The lattice parameter a of YBi (rock salt) is to reach 6.3160 Å, within 0.0070 Å, by choice of the share of Bi replaced by Sb. Runs use MACE-MPA-0 in MACE. The available settings are limited to 0, 25, 50, 75 and 100 %.

A first run at 0 % yields 6.3495 Å.

Because the first run, at the end of the range, already came out too high, the search moves to the remaining side and continues with 50 %: 6.2838 Å.

A straight line through the last two runs reaches the target at about 25 %. The nearest available setting, 25 %, gives 6.3160 Å.

This is within the tolerance. The search is complete after three runs.

The table below gives every run in order of execution.

```
share replaced (%)	a (Å)
0	6.3495
50	6.2838
25	6.3160
```